For MgZnO2 (Cm), we search for the biaxial strain in the (001) plane that gives a strain normal to the plane of -3.36 % within 0.30 %. The calculations use PET-OMat-S+D3(BJ) in UPET. Calculations are possible at -3, -1.5, +1.5 and +3 % and at no intermediate or further settings.

At +1.5 %, the first run yields -1.59 %. So far the result is too high, and a crystal that is stretched in a plane usually gets thinner across it. The search therefore continues with +3 % and obtains -3.27 %. With this value inside the tolerance, no further run is needed.